Here the aim is to adjust the pressure until the maximum zone-centre phonon frequency without LO shift of H2C3S2 (P2_1/c) comes within 3.0 cm⁻¹ of 3280.1 cm⁻¹. Each run is a calculation with PET-MAD-S 1.6+D3(BJ) in UPET. In the present case, a calculation can be run at 0, 1.5, 3, 4.5 and 6 GPa only.

At 4.5 GPa, the calculated value is 3268.2 cm⁻¹. The result falls short of the target. With only one point, the right direction is unknown, so a second calculation follows at 3 GPa. It gives 3256.5 cm⁻¹. A straight line through the last two results reaches the target at about 6.0 GPa. The nearest available setting is 6 GPa, which gives 3278.8 cm⁻¹. With this result the target is met within the tolerance. In total the search required three runs.